The target here is a band gap of 5.76 eV for SiO2 (C222_1), accepted within 0.01 eV. Runs at different values of the pressure are calculated with PBEsol in the unnamed code until one meets it. Only the settings 0, 1.5, 3 and 4.5 GPa can be computed.

The first run, at 0 GPa, gives 5.59 eV.

With the first run at the edge of the available settings already too low, the search can only continue in one direction. It proceeds to 3 GPa, where the result is 5.75 eV.

With this result inside the tolerance, the workflow stops, having used two runs in total.